Crystals of two elements: search by minimum direct gap

The goal is a minimum direct gap of 5.849 eV, within 0.200 eV, among 11 crystals of two elements. We calculate candidates one by one with LAK in VASP 6.6.1. We take the structures from an earlier relaxation with PBE.

The following table gives the mean atomic mass, known in advance, for each candidate.

| candidate | structure | mean atomic mass (u) |
|---|---|---|
| GeO2 | I-4m2 | 34.9 |
| InP | zinc blende | 72.9 |
| SiGe3 | R-3m | 61.5 |
| Ga2O3 | C2/m | 37.5 |
| SiO2 | P4_32_12 | 20.0 |
| Al2O3 | C2/m | 20.4 |
| AlN | wurtzite | 20.5 |
| MgS | P6_3mc | 28.2 |
| Si3N4 | P6_3/m | 20.0 |
| Ta2O5 | Pmmn | 63.1 |
| SiO2 | P6_3/mmc | 20.0 |

Among crystals of two elements, a higher mean atomic mass mostly goes with a smaller minimum direct gap, according to earlier results. This guides which candidate we try.

We begin with AlN and obtain a minimum direct gap of 5.147 eV.

The result is too low. Next comes SiO2 (P4_32_12), whose mean atomic mass is lower at 20.0 u, and it yields 5.803 eV.

So this crystal is the one we look for, found after two runs.